**Selecting among films that contain arsenic by electron affinity**

Among 13 films that contain arsenic, one with an electron affinity of 3.33 eV, within 0.06 eV, is sought. Calculations use HSE06@PBE in GPAW 26.7.0, one candidate per run. Crystal structures were relaxed beforehand with PBEsol.

For each candidate, the band gap is available from earlier calculations. The values are as follows.

| candidate | crystal structure | film | band gap (eV) |
|---|---|---|---|
| Ga2AsP(010) | Cm | 5.9 Å | 1.6 |
| Ga2SbAs(110) | – | 8 Å, Sb at the surface | 1.1 |
| Ga5As3P2(010) | Cm | 7.9 Å | 1.7 |
| Al3SbAs2(11-20) | P3m1 | 4.1 Å | 2.4 |
| BaZnAsF(100) | P4/nmm | 6.3 Å | 1.3 |
| Al2BAs3(11-20) | P3m1 | 9.5 Å | 1.1 |
| AlGaInAs3(100) | Imm2 | 6.2 Å | 0.7 |
| In2AsP(11-20) | R3m | 4.2 Å | 2.2 |
| Al4GaAs5(010) | Imm2 | 10.1 Å | 1.4 |
| NaMgAs(100) | P4/nmm | 10.9 Å | 1.4 |
| Al3InAs4(010) | Cm | 4.1 Å | 2.5 |
| BAs(110) | zinc blende | 16.9 Å | 1.0 |
| AlGa4As4P(010) | Cm | 6.0 Å | 0.9 |

Earlier results for films that contain arsenic show that those with a larger band gap mostly have a smaller electron affinity. This guides the choice of the next candidate. The first candidate is AlGaInAs3(100), with an electron affinity of 4.60 eV. To bring the value down, Ga5As3P2(010) (band gap 1.7 eV, so larger) is tried: 3.78 eV. A straight line through the last two results puts the target at a band gap of about 2.2 eV. Closest among those left is In2AsP(11-20) (2.2 eV), which gives 3.34 eV. The result lies within the tolerance, so the search stops at this crystal.